**Adjusting the biaxial strain in the (001) plane to obtain a given density in ZnTe (zinc blende)**

I looked for the biaxial strain in the (001) plane at which the density of ZnTe (zinc blende) reaches 5.812 g/cm³, within 0.010 g/cm³, by calculating it with PBEsol in Quantum ESPRESSO. Only -3.6, -2.4, -1.2 and 0 % can be used as settings.

Starting at 0 %, I obtain 5.747 g/cm³.
I found the value to be too low. As stretching a crystal usually lowers its density, the next setting to try was -1.2 %, and it gave 5.807 g/cm³.
The value is within the tolerance, so the search was complete after two runs.